## Biaxial strain in the (001) plane and the density of NbW2 (Fmmm)

At which biaxial strain in the (001) plane does the density of NbW2 (Fmmm) come to 15.03 g/cm³, within 0.02 g/cm³? I used MACE-MPA-0 calculations in MACE to find out. The answer has to come from runs at 0, +0.8, +1.6 and +2.4 %, as I cannot run at any other setting.

A first calculation at 0 % gives 15.25 g/cm³. The current value is too high. From physics, stretching a crystal usually lowers its density. The next setting is therefore +1.6 %, and there the value is 15.04 g/cm³. With this result the search is finished, after two runs in total.